### Tuning the lattice parameter c of Sr2VInS6 (Pmm2) by pressure

At which pressure does the lattice parameter c of Sr2VInS6 (Pmm2) come to 6.389 Å, within 0.020 Å? Calculations with r2SCAN in the unnamed plane-wave code answer this. Runs are available only at the following settings: 0, 2, 4 and 8 GPa.

The first run, at 0 GPa, gives 6.605 Å. Going to 4 GPa is the natural next step, because the value is too high and pressure usually shortens the lattice parameters. The run at 4 GPa gives 6.379 Å. This is close enough to 6.389 Å, so no further runs are needed.